Which biaxial strain in the (110) plane brings Cs2SiCl2F4 (I4/mmm) to the desired in-plane stress

Using r2SCAN in VASP 6.6.1, I searched for the biaxial strain in the (110) plane at which the in-plane stress of Cs2SiCl2F4 (I4/mmm) equals 0.197 GPa, within a tolerance of 0.020 GPa. Please keep in mind that the runs are restricted to -1, -0.5, +0.5 and +1 %.

The first run, at -0.5 %, gave -0.109 GPa.

With the result too low, I relied on the fact that more stretching needs more tensile stress. That points towards +1 %, which gave 0.195 GPa. As this is within the tolerance, no further runs were needed. The search took two runs in total.